**Search for a target elastic constant C33 among crystals that contain germanium**

Using PBEsol in VASP 6.6.1, I went through 10 crystals that contain germanium one at a time to find one with an elastic constant C33 of 83.40 GPa, allowing 10.00 GPa. The mean nearest-neighbour distance of each candidate was already known from earlier calculations:

```
candidate    structure  mean nearest-neighbour distance (Å)
Cs2PtGe2         P-3m1                                 2.80
VWSi2Ge2        P4/mmm                                 2.62
Si3Ge3N8            R3                                 1.77
SiGeSn2O8        I-4m2                                 1.76
GeSb2Te2Se2       R-3m                                 2.87
SiGe5N8            I-4                                 1.81
ZrHfGe2         P4/mmm                                 2.69
Zr2SiGeO8        I-4m2                                 1.76
WSiGe             I4mm                                 2.63
ZrGeO4          I4_1/a                                 1.84
```

Earlier results for crystals that contain germanium showed that those with a larger mean nearest-neighbour distance mostly had a lower elastic constant C33, so I used that to guide the choice. The search began with ZrHfGe2, for which I got 297.19 GPa. Too high, so I moved to a larger mean nearest-neighbour distance and tried GeSb2Te2Se2, whose mean nearest-neighbour distance is 2.87 Å. The result was 85.72 GPa. The result was within the tolerance, so the search among the crystals ended here after two runs.